Which pressure gives ZnO (zinc blende) a volume per atom of 11.279 Å³? We accept any result within 0.030 Å³. To find out, we run PBEsol calculations in VASP 6.6.1. Keep in mind that only a few settings are available. They are 0, 2, 4 and 8 GPa.

Our starting point is 0 GPa. There the calculation gives 11.842 Å³. The current value is too high. Here the physics helps, since pressure lowers the volume per atom. The next setting is therefore 4 GPa. It gives 11.540 Å³.

From the last two runs, a linear estimate gives about 7.5 GPa. The nearest available setting is 8 GPa. It yields 11.275 Å³. We have hit the target within the tolerance. The search is over.